Screening crystals that contain germanium by minimum direct gap

This part records a search among 9 crystals that contain germanium for a minimum direct gap of 1.0 eV, within 0.1 eV. Each candidate was calculated on its own with PW91 in SIESTA. For all candidates the mean atomic mass was known beforehand, as listed here.

| candidate | structure | mean atomic mass (u) |
|---|---|---|
| Si2GeCO8 | C2 | 22.40 |
| GeCO4 | Cc | 24.77 |
| GeSe4C | Cc | 66.75 |
| WGeO5 | I4mm | 48.07 |
| Mg2Ge | antifluorite | 40.41 |
| Ba2GePbF12 | C2/m | 48.90 |
| GeO2 | P1 | 34.88 |
| TiGe2O6 | C222 | 32.12 |
| Si2GeSnO8 | C2 | 31.29 |

Earlier results show that, among crystals that contain germanium, a higher mean atomic mass mostly goes with a smaller minimum direct gap. This guided which candidate I tried next.

I started with TiGe2O6, whose minimum direct gap came out as 3.7 eV. That is too high, so I moved to a crystal with a higher mean atomic mass: Ba2GePbF12, at 48.90 u. It gave 2.6 eV. Too high. I picked GeSe4C next, with a higher mean atomic mass of 66.75 u, and obtained 1.1 eV. That matches the target of 1.0 eV within the tolerance, which makes this crystal the one sought. The search took three runs.